Target: a minimum direct gap of 4.089 eV for Lu2AsPO8 (I-4m2), with a tolerance of 0.020 eV. We vary the biaxial strain in the (100) plane and calculate each case with PBEsol in VASP. The settings we can actually compute are -1.6, -0.8, 0, +0.8 and +1.6 %, and no others.

The first calculation is at 0 %, and it gives 4.188 eV.
That is too high. One run does not tell us which way to go, so we try -1.6 % next and get 4.397 eV.
A linear estimate through the last two runs points to about +0.76 %. We run the nearest setting, +0.8 %, and obtain 4.085 eV.
That is within the tolerance, so the search stops here.